The question is which biaxial strain in the (001) plane gives MgSiGeSnN4 (Cm) a minimum direct gap of 1.49 eV, within a tolerance of 0.01 eV. Each step is a calculation with LDA, carried out in SIESTA. These calculations started from structures already relaxed with r2SCAN. Runs are available at -1, 0, +1 and +2 % and at no other settings.

To begin with, a run at 0 % gives 1.55 eV.

Too high, then. With just one result there is no telling which way to turn, so the search tries +1 % next and obtains 1.60 eV.

A straight line through the last two runs reaches the target at about −1.2 %. The nearest available setting is −1 %, which gives 1.50 eV.

This is within the tolerance of the target value, so no further runs are needed.

The table below lists every run described above, in the order in which it was carried out.

```
strain (%),minimum direct gap (eV)
0,1.55
1,1.60
-1,1.50
```